For ScRu (CsCl type), we look for the biaxial strain in the (001) plane at which the maximum zone-centre phonon frequency without LO shift comes to 204.4 cm⁻¹, allowing 0.5 cm⁻¹ either way. We use PBE in SIESTA for each calculation. The available settings are -1.5, -0.75, 0, +0.75 and +1.5 %, and runs can only be done at these values.

For a start, we try 0 %, which gives 208.1 cm⁻¹. Too high. To see which way the value moves, we need a second run, this time at -1.5 %. It gives 215.3 cm⁻¹.

If we draw a straight line through the last two results, it hits the target at about +0.77 %. We run the nearest available setting, +0.75 %, and get 206.3 cm⁻¹. Following a straight line through the last two runs, the target should be at about +1.23 %. So we try +1.5 %, the nearest available setting, and get 204.7 cm⁻¹. That is close enough to the target of 204.4 cm⁻¹, so the search stops here after four runs.